For BaTiO3 (P4mm), the aim is to find the pressure at which the lattice parameter a comes to 3.936 Å within 0.002 Å. Calculations with PET-OMAD-S, carried out in UPET 0.3.1, settle the matter. At our disposal are runs at the settings 0, 2, 4 and 8 GPa and at no others, and it is within this set that the answer has to be found.

The first run, at 8 GPa, gives 3.916 Å. It is known that pressure usually shortens the lattice parameters. With the current value too low, this fixes the side on which the search must continue, and the run with 2 GPa returned 3.948 Å.

A linear estimate from the last two results places the target at about 4.2 GPa, so the next run is made at 4 GPa, the closest setting available, and gives 3.937 Å. This lies within the tolerance, and the search ends here.